Selection among crystals that contain antimony by mean nearest-neighbour distance

The task is to find, among 12 crystals that contain antimony, one with a mean nearest-neighbour distance of 1.9050 Å ± 0.0300 Å. The candidates are calculated one after another with PET-OMat-S in UPET 0.3.1. The mean atomic mass of each candidate is known beforehand. The values are:

| candidate | mean atomic mass (u) |
|---|---|
| Ta2SbAsO8 (P1) | 57.21 |
| FeSb2 (I4/mcm) | 99.79 |
| AlGaSbAs (P3m1) | 73.35 |
| Mg3Cu3Sb4 (P-43m) | 75.06 |
| FeCuSbAs (P3m1) | 79.02 |
| MgCuSb (half-Heusler) | 69.87 |
| Ga6Sb3As2P (P3m1) | 80.37 |
| AuSbS2 (R-3m) | 95.71 |
| Ba2Mg4PbSb3 (P-4m2) | 94.44 |
| Mg2CdCu3Sb4 (P-42m) | 83.87 |
| AlIn2SbN2 (P3m1) | 67.73 |
| Li2Sb2Te3O3 (R3) | 68.82 |

Among crystals that contain antimony, earlier results show a common trend: the higher the mean atomic mass, the larger the mean nearest-neighbour distance, in most cases. This trend directs the search.

1. The search begins with Ga6Sb3As2P, and the result is 2.5345 Å.
2. This is too high, so a crystal with a lower mean atomic mass is taken next: Ta2SbAsO8, with 57.21 u. It gives 1.9174 Å.

This crystal is the one sought, and the search ends.